We want to find which of 11 crystals of space group Pmmm has a maximum zone-centre phonon frequency without LO shift of 236 cm⁻¹, within 20 cm⁻¹. We calculate the maximum zone-centre phonon frequency without LO shift for one candidate at a time with PET-MAD-S 1.6 in UPET 0.3.1.

Earlier calculations supply the mean nearest-neighbour distance for all candidates, and I list them here.

```
candidate	mean nearest-neighbour distance (Å)
LiCdAu2Pt4	2.7800
Ta5VC6	2.1889
AgPtW3Mo3	2.7851
Hg3SnTe2Se2	2.9646
CsCdI2Br	3.1112
K6SiTe	3.4016
CdHg2SnS4	2.7557
ZrHf3Si4	2.6917
Ta3AgPtW3	2.7660
Y3ScGa2N6	2.3278
TiPb3F10	2.2678
```

Among crystals of space group Pmmm, a larger mean nearest-neighbour distance mostly goes with a lower maximum zone-centre phonon frequency without LO shift, according to earlier results. This guides which candidate I pick next. We begin the search with Hg3SnTe2Se2. Its maximum zone-centre phonon frequency without LO shift comes out as 138 cm⁻¹. The value falls short of the target. We therefore try LiCdAu2Pt4, which has a smaller mean nearest-neighbour distance of 2.7800 Å, and obtain 395 cm⁻¹. A straight line through the last two results places the target at a mean nearest-neighbour distance of about 2.8942 Å. Of the remaining candidates, AgPtW3Mo3 comes closest (2.7851 Å), and it gives 220 cm⁻¹. The result falls within the tolerance, so this is the crystal the search is after.